Picking a crystal by its mean nearest-neighbour distance from crystals of space group Cm

We look for a mean nearest-neighbour distance of 2.6304 Å, within 0.0060 Å, among 8 crystals of space group Cm, calculating one candidate at a time with PBE in the unnamed plane-wave code. Each candidate's mean atomic mass is already available:

| candidate | mean atomic mass (u) |
|---|---|
| In4SbAsP2 | 89.74 |
| GaIn2Sb2As | 102.97 |
| Al3Ga3Bi2As4 | 83.98 |
| Mg6Al3GaO12 | 22.20 |
| Ti3TaSi8 | 45.77 |
| In2SbP | 95.59 |
| Ti3NbSi8 | 38.43 |
| Ti3VSi8 | 34.94 |

Among crystals of space group Cm, a higher mean atomic mass mostly goes with a larger mean nearest-neighbour distance, according to earlier results. This helps us choose.

Candidate one is Mg6Al3GaO12, and its mean nearest-neighbour distance is 1.9426 Å. Too low. We pick a crystal with a higher mean atomic mass, GaIn2Sb2As (102.97 u), and get 2.6319 Å. That is close enough to the target of 2.6304 Å, so this crystal is the answer.